Finding the strain along a shortest lattice vector under uniaxial stress at which AgBiCl4 (single layer) reaches a target band gap

Which strain along a shortest lattice vector under uniaxial stress gives AgBiCl4 (single layer) a band gap of 3.09 eV? We accept results within 0.01 eV. The calculations use GPAW with HSE06@PBE. The crystal structures were relaxed beforehand with PBEsol. We can only run the calculation at 0, +1, +2 and +4 %. No other settings are available.

Our first calculation is at 0 %. It yields 3.14 eV. We started at an extreme setting. The value there is too high. This leaves settings on one side only. Next comes +1 %, with a result of 3.08 eV. It is within the tolerance. So two runs were enough to reach the target.